We determine the pressure at which Bi2SeO2 (I4/mmm) has a minimum optical phonon frequency of 37 cm⁻¹. The tolerance is 2 cm⁻¹. Calculations use PBE as implemented in CP2K. Calculations are available only at 0, 1.5, 3 and 4.5 GPa.

At 3 GPa, the first calculation yields 50 cm⁻¹. The result lies above the target. A second run at 0 GPa is needed to find the direction. It yields 13 cm⁻¹. We draw a straight line through the last two results. It reaches the target at about 1.9 GPa. At 1.5 GPa, the nearest option, we obtain 36 cm⁻¹. It matches 37 cm⁻¹ within the tolerance. The search ends after three runs.